### The formation energy of crystals that contain tungsten and the search for a target value

The aim was to find, among 12 crystals that contain tungsten, a crystal with a formation energy of -0.3492 eV/atom within 0.0200 eV/atom. Calculations used SevenNet-0 in SevenNet, one candidate after another.

The table below lists the volume per atom of each candidate from earlier calculations.

| candidate | structure | volume per atom (Å³) |
|---|---|---|
| AlW2N3 | Immm | 9.58 |
| Ta3AgW4 | Pm | 16.95 |
| ZrHfW2C4 | C2/m | 11.51 |
| Ta2W3C5 | P-6m2 | 11.06 |
| TaW2Si6 | Fmmm | 14.10 |
| TaW6 | C2/m | 16.44 |
| NbW3 | P2/m | 16.62 |
| Ta2WMo | Immm | 17.03 |
| Rh2W | Cmcm | 14.61 |
| V2W3C5 | P-6m2 | 10.05 |
| NbWC | P4/nmm | 13.06 |
| ZrTiW2C4 | C2/m | 11.00 |

The choice of candidates followed a trend from earlier results for crystals that contain tungsten. In these, the volume per atom and the formation energy mostly rise together.

NbW3 was calculated first. It gives -0.1449 eV/atom.

The value is too high. The next candidate, NbWC, has a smaller volume per atom of 13.06 Å³ and gives -0.3940 eV/atom.

A linear estimate places the target near a volume per atom of 13.70 Å³. The closest remaining candidate is TaW2Si6, with 14.10 Å³, which gives -0.3978 eV/atom.

For TaW2Si6, the value went the wrong way. The volume per atom alone does not decide the result. To raise the result, we chose Rh2W, whose volume per atom is larger (14.61 Å³). This gives -0.3503 eV/atom.

Its value matches -0.3492 eV/atom within the tolerance, so this crystal is the one we looked for.